We searched 14 gallium-doped crystals for a substitution energy of 3.64 eV (within 0.20 eV). The substitution energy of each candidate was computed in turn with r2SCAN in VASP. We start from the change in volume per atom values of the candidates, which earlier calculations have already provided.

\begin{tabular}{lrrr}
\hline
candidate & crystal structure & defect & change in volume (\%) \\
\hline
TiAl & P4/mmm & Ga-doped, cell of 32 atoms & -0.243 \\
Cu2HgSnS4 & I-42m & Ga-doped, cell of 32 atoms & -1.750 \\
MgCuO2 & P2\_1/m & Ga-doped, cell of 32 atoms & 0.595 \\
Si10GeSn5 & P2 & Ga-doped, cell of 32 atoms & -1.407 \\
Cr2CdO4 & spinel & Ga-doped, cell of 28 atoms & -1.723 \\
ZrAl3 & I4/mmm & Ga-doped, cell of 32 atoms & -0.011 \\
InAgSe2 & R-3m & Ga-doped, cell of 28 atoms & -1.382 \\
Sc2AlInN4 & Pmm2 & Ga-doped, cell of 32 atoms & 0.605 \\
SrYPb6 & Fm-3m & Ga-doped, cell of 32 atoms & -1.105 \\
Al2O3 & R3m & Ga-doped, cell of 35 atoms & 1.181 \\
Si & Ia-3 & Ga-doped, cell of 32 atoms & 0.084 \\
Si3Ge2SnN8 & C2 & Ga-doped, cell of 28 atoms & 2.276 \\
YAl3 & P6\_3/mmc & Ga-doped, cell of 24 atoms & -0.172 \\
AlIn3PN3 & P3m1 & Ga-doped, cell of 32 atoms & -1.991 \\
\hline
\end{tabular}

Earlier results for gallium-doped crystals show that those with a larger change in volume per atom mostly have a higher substitution energy, and we use this to guide the choice among them.

We begin with Ga-doped Si10GeSn5, whose substitution energy comes out at −0.10 eV.

Since the value is too low, the next candidate should have a larger change in volume per atom. We chose Ga-doped Al2O3, with 1.181 %, and found 3.53 eV.

This is within the tolerance of the target value, so this crystal is the one we were looking for, found after two runs.